**Searching among crystals of 5 elements for a chosen minimum direct gap**

To find which of 10 crystals of 5 elements reaches a minimum direct gap of 3.65 eV within 0.10 eV, candidates are calculated in turn with AM05 in Quantum ESPRESSO 7.5. The crystal structures used here had been relaxed beforehand with r2SCAN.

The mean atomic mass is already known for each candidate and is listed in the following table.

| candidate | mean atomic mass (u) |
|---|---|
| Mg3Ti2ZnSi2O12 (P1) | 24 |
| HfIn4Si2GeO14 (Cm) | 45 |
| NaHfTiBiO6 (F-43m) | 55 |
| CdCuAgSiS4 (I-4) | 55 |
| LaTaSiGeO8 (I-4m2) | 46 |
| NaLaHfTiO6 (F-43m) | 48 |
| TaAlSiGeO8 (I-4m2) | 36 |
| NaScHfTiO6 (F-43m) | 39 |
| LiCdAgSiS4 (I-4) | 48 |
| HfGa4Si2GeO14 (Cm) | 37 |

Among crystals of 5 elements, a higher mean atomic mass has mostly gone together with a smaller minimum direct gap in earlier results, and the search uses this as a guide. The first candidate is CdCuAgSiS4, and its minimum direct gap comes out as 0.86 eV. To raise the value toward the target, we move to a lower mean atomic mass with Mg3Ti2ZnSi2O12, whose mean atomic mass is 24 u. Its result is 3.62 eV. This is the crystal the search was looking for, so no further candidates need to be checked.